### Finding the biaxial strain in the (0001) plane at which SiC (wurtzite) reaches a target volume per atom

The goal is to find the biaxial strain in the (0001) plane that brings the volume per atom of SiC (wurtzite) to 10.72 Å³, with a tolerance of 0.04 Å³. Each run is a PBEsol calculation in VASP 6.6.1. You can only run the calculation at the following settings: -2, -1, 0, +1 and +2 %.

At 0 %, the first calculation gives 10.36 Å³. So far the value is too low. Since stretching a crystal usually gives it more volume, the next run uses +1 %, which gives 10.54 Å³. From a straight line through the last two points, the target should lie near +2.0 %. The closest setting we can use is +2 %, and there the result is 10.73 Å³. The result is within the tolerance, and the search is finished after three runs.

All runs so far are summarised below, listed in the order in which they were made.

\begin{tabular}{lr}
\hline
strain (\%) & volume per atom (Å³) \\
\hline
0 & 10.36 \\
1 & 10.54 \\
2 & 10.73 \\
\hline
\end{tabular}